The aim is to find, among 12 crystals that contain lanthanum, one whose density equals 4.0 g/cm³ within 0.2 g/cm³. Candidates are calculated one at a time with PBEsol, using VASP 6.6.1. The mean atomic mass, known beforehand for all candidates, is given in the table below.

| candidate | mean atomic mass (u) |
|---|---|
| Rb2LaAgCl6 (Fm-3m) | 63.04 |
| CaLaNi2O6 (Fm-3m) | 39.24 |
| LaInRh2Sb (I4mm) | 116.26 |
| KLaNbBiO6 (F-43m) | 57.59 |
| La6MgIn (P4/mmm) | 121.57 |
| La2ZnSi (Amm2) | 92.82 |
| LaYO3 (Pnma) | 55.16 |
| Li2LaAlO4 (C2/m) | 30.47 |
| LaFeBi2O6 (R3) | 70.87 |
| LaAuSe2 (Pnnm) | 123.46 |
| LiLaCu4Ge4 (P4mm) | 69.06 |
| NaLaHf2O6 (I-42m) | 61.49 |

Among crystals that contain lanthanum, a higher mean atomic mass mostly goes with a higher density, according to earlier results. The search uses this trend. The calculation begins with La6MgIn and yields 6.5 g/cm³. This is above the target, so a crystal with a lower mean atomic mass is next: LaFeBi2O6, with 70.87 u. It gives 8.0 g/cm³. Against the rule of thumb, LaFeBi2O6 leads away from the target, indicating that the mean atomic mass alone does not decide the result. We continue the search. Since the result exceeds the target, the next candidate has a lower mean atomic mass. This is Li2LaAlO4 (30.47 u), which gives 4.0 g/cm³. The search is thus complete after three runs, with this crystal as the result.